### Crystals of four elements: selection by formation energy

This section searches 13 crystals of four elements for a crystal with a formation energy of -0.63 eV/atom, allowing a deviation of 0.08 eV/atom. Calculations with PBE in VASP are carried out for one candidate after another.

The table below lists the mean nearest-neighbour distance of each candidate, taken from earlier calculations.

| candidate | mean nearest-neighbour distance (Å) |
|---|---|
| Ti2TaRu4Mo (P4/mmm) | 2.6863 |
| MnFe4Ni3Pt2 (Pm) | 2.5263 |
| Al3GaAs3P (R3m) | 2.4437 |
| HfMoPb3O7 (I4mm) | 2.1752 |
| TiNbVSi6 (P2) | 2.5313 |
| LiAgPdO2 (Imm2) | 2.0670 |
| In4TeSeS4 (P1) | 2.6280 |
| Ba2VFeO6 (P4/mmm) | 2.1003 |
| AlWCO (P3m1) | 1.9237 |
| Y2ZrHf2Ti3 (Fmm2) | 2.9934 |
| MgZn2CdO4 (Amm2) | 2.0150 |
| Ti2CoAuP2 (Pmn2_1) | 2.4248 |
| Cu3Ag3SnSb (Pmm2) | 2.7995 |

In earlier results for crystals of four elements, those with a larger mean nearest-neighbour distance mostly had a higher formation energy. The search relies on this trend when choosing candidates. The first calculation is made for Al3GaAs3P and yields -0.47 eV/atom. Since the result is above the target, a crystal with a smaller mean nearest-neighbour distance is chosen next. This is Ti2CoAuP2, whose mean nearest-neighbour distance is 2.4248 Å, and its result is -0.69 eV/atom. This crystal meets the target of -0.63 eV/atom within the tolerance, and the search ends after two runs.